Which of 8 crystals that contain aluminium has an electronic permittivity of 5.530, within 0.080? I calculated the electronic permittivity with r2SCAN in the unnamed plane-wave code, one candidate at a time.

I started from earlier calculations, which provide the minimum direct gap of every candidate, as listed below.

\begin{tabular}{lrr}
\hline
candidate & structure & minimum direct gap (eV) \\
\hline
AlN & WC type & 2.3 \\
GaAlN2 & C2/m & 2.9 \\
AlAgSiS4 & I-4 & 3.5 \\
Al5InAs6 & Pmm2 & 1.6 \\
MgHfAl2O6 & R3 & 5.9 \\
AlGa2Ag3O6 & C2/m & 1.5 \\
LaYAl2O6 & R32 & 5.1 \\
AlAgSe2 & I-42d & 1.8 \\
\hline
\end{tabular}

To pick the next candidate, I leaned on a pattern seen in earlier results for crystals that contain aluminium: where the minimum direct gap is larger, the electronic permittivity is mostly lower.

1. First up is MgHfAl2O6, with an electronic permittivity of 3.522.
2. The value is too low, so the next candidate has a smaller minimum direct gap: AlAgSiS4, at 3.5 eV, giving 4.947.
3. Drawing a straight line through the last two results, I expect the target near a minimum direct gap of 2.5 eV. The closest candidate left is AlN, at 2.3 eV, which gives 5.493.

So this is the crystal the search was meant to find.